Searching among point defects in crystals that contain lead for a given change in volume per atom

Which of the 14 point defects in crystals that contain lead has a change in volume per atom of 1.50 %, within 0.20 %? We calculate the change in volume per atom of one candidate after another with rev-vdW-DF2 in VASP 6.6.1. Earlier calculations provide the distance to the site's neighbours for each of the candidates, which we collect in the table below.

```
candidate  crystal structure                      defect  mean distance to neighbours (Å)
CdPb2I6                 P3m1  Ga-doped, cell of 36 atoms                            3.039
Pb4Se3S                 Pmm2                     8.33% I                            3.315
SnPbTe2                 Amm2  Ga-doped, cell of 24 atoms                            3.074
GePbPBr               Pmn2_1                    12.5% Al                            2.397
ZnPb2O3                 P4mm                      25% Tl                            2.466
PbHClO                  Pnma  Sb-doped, cell of 32 atoms                            2.215
SnPbO2                  Imma                    12.5% Al                            1.838
TiPbSe2S2               P3m1  Sb-doped, cell of 24 atoms                            2.628
PbSb2Te4                R-3m  Br-doped, cell of 28 atoms                            3.067
PbSe                    Cmcm  Bi-doped, cell of 24 atoms                            3.224
PbS                   P6_3mc  Sb-doped, cell of 36 atoms                            3.092
HgPbS2                   R3m                    12.5% As                            2.632
Pb2SeS                  P4mm  Sn-doped, cell of 32 atoms                            3.005
ZnSnPb2O5               P3m1   N-doped, cell of 36 atoms                            2.170
```

Earlier results for point defects in crystals that contain lead show that those with a larger distance to the site's neighbours mostly have a larger change in volume per atom, and we use this to guide the choice of the next candidate.

We start with ZnPb2O3 with 25% Tl and obtain a change in volume per atom of -5.74 %. The value is too low. A larger distance to the site's neighbours should help, so we take Pb4Se3S with 8.33% I, whose distance to the site's neighbours is 3.315 Å, and obtain 1.63 %. The search is thus finished after two runs, since this crystal is the one we set out to find.